Finding the pressure that gives Ta2WC3 (C2/m) the wanted lattice parameter b

The question is simple to state: what pressure gives Ta2WC3 (C2/m) a lattice parameter b of 3.0938 Å, to within 0.0020 Å? Calculations with PBEsol in the unnamed code provide the answer. The settings at which I am able to carry out runs are 0, 5, 10 and 15 GPa.

I start with a run at 15 GPa and obtain 3.0800 Å. My result is too low at this point. Since pressure usually shortens the lattice parameters, the next setting should be 5 GPa. It gives 3.1059 Å. A straight line through the last two runs reaches the target at about 9.7 GPa. The nearest setting available is 10 GPa, which gives 3.0926 Å. This is within the tolerance, so the search ends here.